For GeSn (zinc blende) I wanted the thickness of a hydrogen-capped film with (110) faces at which the minimum direct gap reaches 0.975 eV, within 0.070 eV. I searched for it with LDA calculations in SIESTA 5.4.2. The structures used here had already been relaxed with PBE. The available settings are 4.4, 6.6, 8.8 and 11 Å. No runs are possible between or beyond these values.

The first run, at 11 Å, gave 0.245 eV. The first run, made at the limit of the available settings, produced a value that was too low. All remaining candidates therefore lay on one side of it, and of these I took 8.8 Å, which gave 0.507 eV. Closer, but not yet there. Going further, to 4.4 Å, gave 1.696 eV. The runs at 4.4 Å and 8.8 Å bracket the target. I tried 6.6 Å, in between, and got 0.943 eV. Since this lies within the tolerance, no further runs were needed. The search took four runs in total.